# The minimum direct gap of Li3PO4 (Pmn2_1) as a function of strain along [001] under uniaxial stress: locating a target value

Our question concerns Li3PO4 (Pmn2_1): which strain along [001] under uniaxial stress yields a minimum direct gap of 6.01 eV within 0.01 eV? We proceed by running PBE calculations in Quantum ESPRESSO. Calculations are available only at 0, +0.8, +1.6 and +2.4 %, so the answer has to be one of these settings.

At 0 %, the starting point, the result is 6.05 eV.

Starting from the end of the range gave a value that was too high. That leaves settings on one side only. With +1.6 % the result is 5.97 eV.

Drawing a straight line through the last two results, we expect the target near +0.80 %. We therefore run at +0.8 %, the closest available setting, and obtain 6.01 eV.

The result is therefore acceptable and no further runs are needed.